Which of 11 crystals that contain aluminium reaches a band gap of 4.906 eV, within 0.200 eV, is settled by calculation. With HSE06@PBE in GPAW 26.7.0, the candidates are treated one at a time. All crystal structures were first relaxed with a different method, namely PBEsol, and then used in these calculations. Before any calculation, we have the mean atomic mass of each candidate, as listed below.

```
candidate,mean atomic mass (u)
Al2CdTe2Se2 (P1),82.8
SrHfAl2O6 (P4/mmm),41.6
TaAlO4 (P-4m2),45.3
Al3GaB2As6 (P31m),51.8
AlIn2P3 (Imm2),58.3
AlGa4Sb5 (I-4),91.5
Al2Ga2As3P (Pm),56.1
Al4Ga2As5P (Cm),54.4
Al3GaO6 (R3),24.7
Al2CdSe4 (I-4),68.9
AlBN2 (R3m),16.5
```

Within crystals that contain aluminium, earlier results show a higher mean atomic mass mostly paired with a smaller band gap, and this is what guides the choice here.

The search starts with Al3GaO6. Its band gap is 6.675 eV. Too high. Following the rule of thumb, we choose TaAlO4, whose mean atomic mass of 45.3 u is higher, and find 5.045 eV. Its result lies within the tolerance of the target, so this is the crystal sought, found after two runs.